In this part I wanted to find out at which strain along [001] under uniaxial stress the density of Sb4Te5S (Pm) reaches 6.23 g/cm³, within 0.01 g/cm³. To answer this I ran calculations with PET-OMat-S+D3(BJ) in UPET 0.3.1. My calculations are limited to the settings -3, -1.5, 0, +1.5 and +3 %.

At +1.5 %, where I began, the value came out as 6.27 g/cm³. The value so far was too high. Since stretching a crystal usually lowers its density, I moved to +3 %, which gave 6.23 g/cm³. The result is within the tolerance, which ended the search after two runs.